# Volume per atom of Zr4Ru2N (Fd-3m) as a function of pressure

The aim is to find the pressure for which Zr4Ru2N (Fd-3m) has a volume per atom of 16.109 Å³, with a tolerance of 0.060 Å³. Each run is a calculation with PBEsol in Quantum ESPRESSO. Keep in mind that runs exist for 0, 4, 8 and 16 GPa only.

A first calculation at 0 GPa yields 16.437 Å³.

Given that the value is too high and that pressure lowers the volume per atom, the appropriate next setting is 4 GPa. It yields 16.111 Å³. That is close enough to the target of 16.109 Å³, and the search ends after two runs.